Among 12 crystals that contain zinc, we look for one with a minimum direct gap of 5.7 eV, within 0.2 eV. We calculate candidates one by one with HSE03 in VASP. The structures come from an earlier relaxation with PBEsol.

The mean atomic mass is known for all candidates. The table collects it.

| candidate | structure | mean atomic mass (u) |
|---|---|---|
| Mg2Zn3Te5 | Imm2 | 88 |
| Zn4Te3Se | P-4m2 | 90 |
| ZnSe | zinc blende | 72 |
| La2TiZnO6 | R-3 | 49 |
| TiZnGaIr | F-43m | 94 |
| ZnSiAs2 | I-42d | 61 |
| MgZnHF3 | Cmcm | 25 |
| ZnO | wurtzite | 41 |
| CdZnS2 | P3m1 | 60 |
| ZnSiO3 | R-3 | 28 |
| ZnSnSb2 | I-42d | 107 |
| Cu2ZnSnSe4 | I-42m | 78 |

Among crystals that contain zinc, a higher mean atomic mass mostly goes with a smaller minimum direct gap, according to earlier results. This guides our next pick. Our first choice, ZnO, yields 2.3 eV. Too low. A lower mean atomic mass should help, so we try MgZnHF3 (25 u) and get 7.0 eV. The last two results, on a straight line, place the target at a mean atomic mass near 29 u. ZnSiO3 lies closest with 28 u and gives 5.8 eV. This is the crystal we are looking for, so the search stops here.